Calculations at the mBJ level in VASP 6.6.1 are used here to find at which biaxial strain in the (11-20) plane the band gap of Sc2AlGa3PN5 (P3) equals 3.251 eV, within 0.010 eV. All structures come from an earlier relaxation with PBEsol. We can run the calculations at 0, +1.5, +3 and +4.5 %, and at no other settings.

Starting at 0 %, the calculation gives 3.283 eV. Starting from an end setting gave a result that is too high. The search therefore proceeds in the one direction left open, to +1.5 %, where the result is 3.246 eV.

Being within the tolerance, this result concludes the search. Exactly 3.251 eV would correspond to about +1.30 %, interpolated between the runs.